### Strain along [1-100] under uniaxial stress as a means of setting the minimum optical phonon frequency of LiAlO2 (R-3m)

Using Quantum ESPRESSO 7.5 with PBE, we determine the strain along [1-100] under uniaxial stress at which the minimum optical phonon frequency of LiAlO2 (R-3m) comes to 208.33 cm⁻¹, allowing a tolerance of 2.00 cm⁻¹. Runs are limited to 0, +0.8, +1.6 and +2.4 %, and no intermediate settings are available.

A first calculation is made at +2.4 % and gives 198.95 cm⁻¹.

At the extreme setting used first, the value was too low. Settings on one side are therefore the only ones left, and +1.6 % was tried next. It gave 209.62 cm⁻¹.

The target value is thus reached within the tolerance, and the search ends at this point.